### Search over share of P replaced by Sb for a target lattice parameter a of B2PN (P3m1)

Calculations with the unnamed plane-wave code at the PBE level are used to find the share of P replaced by Sb at which B2PN (P3m1) has a lattice parameter a of 3.101 Å ± 0.020 Å. The permitted settings are 0, 33.3, 66.7 and 100 %. No other values can be requested.

The search starts at 100 %, which gives 3.224 Å. Result of the first run, at an extreme setting: too high. Settings on one side are therefore excluded, and 33.3 % is run next. It gives 2.998 Å. A straight line through the last two runs reaches the target at about 64 %. The nearest available setting is 66.7 %, which gives 3.109 Å. This value meets the target within the tolerance, and the search is finished after three runs.

For reference, the complete list of runs follows, ordered by time of execution.

| share replaced (%) | a (Å) |
|---|---|
| 100 | 3.224 |
| 33.3 | 2.998 |
| 66.7 | 3.109 |